Matching a desired density within crystals with the rock-salt structure

A crystal with a density of 4.1 g/cm³, within 0.3 g/cm³, is sought among 13 crystals with the rock-salt structure. One candidate at a time is calculated with PBEsol+D3(BJ) in GPAW.

For all candidates, the mean atomic mass is known in advance, as listed below.

| candidate | mean atomic mass (u) |
|---|---|
| PbO | 111.60 |
| BeO | 12.51 |
| AlN | 20.49 |
| InN | 64.41 |
| LuBi | 191.97 |
| InSb | 118.29 |
| GaN | 41.87 |
| LaS | 85.48 |
| LiF | 12.97 |
| MgO | 20.15 |
| SrO | 51.81 |
| SrS | 59.84 |
| BaS | 84.70 |

Among crystals with the rock-salt structure, a higher mean atomic mass mostly goes with a higher density. This is known from earlier results. We use it to choose the next candidate. For LaS, the first candidate, the density is 6.0 g/cm³. The value lies above the target. The next choice is SrO, with a lower mean atomic mass of 51.81 u. It gives 5.2 g/cm³. Too high a result calls for a lower mean atomic mass. The candidate GaN, at 41.87 u, gives 7.4 g/cm³. GaN does not follow the rule of thumb, as its result moved away from the target. Other factors besides the mean atomic mass play a role. Since the value is too high, BeO is taken next for its lower mean atomic mass of 12.51 u. The result is 3.5 g/cm³. A linear estimate gives a mean atomic mass of about 17.03 u. Among the remaining candidates, MgO comes closest at 20.15 u. It gives 3.7 g/cm³. The result is below the target. A higher mean atomic mass is chosen next: AlN, with 20.49 u, which gives 4.2 g/cm³. The crystal therefore meets the target. No further candidates were examined.